Target mean nearest-neighbour distance of TaN (P-62m): search over the biaxial strain in the (0001) plane

We search for the biaxial strain in the (0001) plane that gives TaN (P-62m) a mean nearest-neighbour distance of 2.047 Å within 0.002 Å. The mean nearest-neighbour distance is calculated with LDA in Quantum ESPRESSO. Only the settings -3, -2, -1 and 0 % are available for calculation.

At 0 %, the first run yields 2.059 Å. The last result was too high. The relevant physical fact is that stretching a crystal usually moves its atoms apart. Accordingly, -1 % was chosen next. This run gave 2.047 Å. This result matches the target of 2.047 Å within the tolerance. The search ends here, after two runs.